## Looking through crystals that contain titanium for a given formation energy

Of 10 crystals that contain titanium, I want the one whose formation energy is -0.8911 eV/atom, within 0.0800 eV/atom. Calculations with PBE in GPAW are done for one candidate at a time. The mean nearest-neighbour distance of each candidate is known from earlier calculations and is listed below.

| candidate | structure | mean nearest-neighbour distance (Å) |
|---|---|---|
| LaTiSO2 | P4/mmm | 2.247 |
| TiCoCuPt | P4mm | 2.576 |
| Ti3Pt3SiGe2 | I-4m2 | 2.572 |
| TiVP2 | Imm2 | 2.431 |
| TiCu | P4/mmm | 2.722 |
| Ti2CN | R-3m | 2.144 |
| ZrTi5N4O6 | Cm | 1.977 |
| TiP | rock salt | 2.497 |
| MgTiO3 | R-3 | 1.915 |
| Zr3TiS8 | Amm2 | 2.513 |

Earlier results for crystals that contain titanium show that those with a larger mean nearest-neighbour distance mostly have a higher formation energy. This guides the choice of the next candidate.

I start with TiCoCuPt, which gives -0.4151 eV/atom.

The result is above the target. I turn to a crystal with a smaller mean nearest-neighbour distance, TiVP2 (2.431 Å), which gives -0.9163 eV/atom.

The search is complete after two runs, since this crystal is the one that was looked for.